For ZrTiPb2O6 (P4mm), the minimum direct gap depends on biaxial strain in the (001) plane. Which value gives 1.917 eV, within 0.010 eV? TPSS calculations in VASP decide. The structures were relaxed beforehand with PBEsol, a different method. Only a limited set of settings is available. It consists of 0, +0.8, +1.6 and +2.4 %.

The search begins at 0 %, with a result of 2.116 eV. The first run used the setting at one end of the range. Its result was too high. Only settings on one side remain, so +0.8 % comes next. It gives 2.030 eV. By a straight line through the last two points, the target lies at about +1.85 %. The run at +1.6 %, the nearest setting, gives 1.965 eV. Next comes a linear estimate. The last two runs point to about +2.19 %. At +2.4 %, the closest setting, the result is 1.915 eV. This is within the tolerance. The search ends.